**Adjustment of the lattice parameter c of Li2BiSbS4 (Pmma) by pressure**

At which pressure does the lattice parameter c of Li2BiSbS4 (Pmma) come to 11.35 Å, to within 0.08 Å? Calculations with PET-OMat-S in UPET 0.3.1 are used to answer this. Calculations are available only at the following settings: 0, 0.5, 1 and 1.5 GPa.

Starting at 0.5 GPa, the value obtained is 11.51 Å. So far the result is too high. It is known that pressure usually shortens the lattice parameters. The search therefore moves to 1 GPa, which yields 11.13 Å. Although the target of 11.35 Å lies between the results for 0.5 GPa and 1 GPa, two adjacent settings, neither result is within the tolerance, and no further setting remains. Of the two, 0.5 GPa is closer, with 11.51 Å. A linear estimate places the target at about 0.71 GPa.